# Picking a crystal by its band gap from crystals of space group R3 that contain selenium

To find which of 11 crystals of space group R3 that contain selenium has a band gap of 0.59 eV, within 0.06 eV, we run r2SCAN+D3(BJ) calculations in the unnamed code on one candidate at a time. From earlier calculations we already know the mean nearest-neighbour distance for each candidate:

| candidate | mean nearest-neighbour distance (Å) |
|---|---|
| Mg2SiGeSe6 | 2.50 |
| Al3GaIn4Se12 | 2.55 |
| Hg6Se5S | 2.61 |
| Cd6Se5S | 2.60 |
| Zr3Se5S | 2.63 |
| Hf3SeS5 | 2.55 |
| Mg2AsPSe6 | 2.35 |
| Cd2AsPSe6 | 2.36 |
| Zr3SeS5 | 2.58 |
| Sn3SeS5 | 2.58 |
| Ti3Te5Se | 2.66 |

For crystals of space group R3 that contain selenium, earlier results suggest that the band gap is mostly smaller when the mean nearest-neighbour distance is larger. We let this guide the search.

The first candidate is Hg6Se5S, with a band gap of 0.00 eV. Too low. We pick a crystal with a smaller mean nearest-neighbour distance, Al3GaIn4Se12 (2.55 Å), and get 0.58 eV. That is close enough to the target of 0.59 eV, so this crystal is the answer.